Which of 12 crystals of space group P3m1 reaches an elastic constant C11 of 100.80 GPa, within 3.00 GPa? Candidates are calculated one after another with r2SCAN in GPAW.

The volume per atom of each candidate is known from earlier calculations and is listed below.

```
candidate	volume per atom (Å³)
TiSiC2	11.684
Zn3HgSe2S2	22.640
ZnHgSeS	24.322
MgZn2S3	20.492
Ga3InAsP3	22.369
Zn2CdTe3	30.456
HgCdSe2	29.290
Ga5InAs6	23.770
Hg3TeS2	29.267
Zn2Cd2SeS3	23.049
Zn3HgSeS3	21.694
Zn2CdSe3	24.549
```

Earlier results for crystals of space group P3m1 show that those with a larger volume per atom mostly have a lower elastic constant C11. This guides the choice of the next candidate.

The first candidate is Zn2Cd2SeS3, with an elastic constant C11 of 90.52 GPa. The result is below target. Next is Ga3InAsP3, with a smaller volume per atom of 22.369 Å³, giving 144.29 GPa. The result is above target. Next is Zn3HgSe2S2, with a larger volume per atom of 22.640 Å³, giving 98.68 GPa. This is close enough to 100.80 GPa. The crystal sought has been found after three runs.